The minimum direct gap is to be calculated with optB88-vdW in SIESTA 5.4.2, one crystal at a time, until one of 13 crystals of space group P3m1 is found with a value of 0.324 eV, within 0.080 eV.

The following values of volume per atom come from earlier calculations on the candidates.

| candidate | volume per atom (Å³) |
|---|---|
| ZrHgCO | 17.5 |
| Zn2Cd3HgSe6 | 27.9 |
| ZnBeO2 | 9.5 |
| ZnBeS2 | 17.4 |
| HfHgCO | 17.2 |
| Zn2Cd3HgTe6 | 34.2 |
| GaB2As3 | 17.5 |
| Al2GaAsP2 | 22.2 |
| LiAlO2 | 10.3 |
| Zn2Cd3HgS6 | 24.3 |
| TiHgCO | 15.4 |
| Al2GaAs3 | 24.0 |
| Pb2SbAsTe5 | 33.7 |

Earlier results for crystals of space group P3m1 show that those with a larger volume per atom mostly have a smaller minimum direct gap. This guides the choice of the next candidate.

The first candidate is ZnBeS2, with a minimum direct gap of 3.278 eV. Since the value is too high, the next crystal should have a larger volume per atom. The choice is Zn2Cd3HgTe6, at 34.2 Å³, and it yields 0.267 eV. With this the search is complete. This crystal meets the target of 0.324 eV within the tolerance.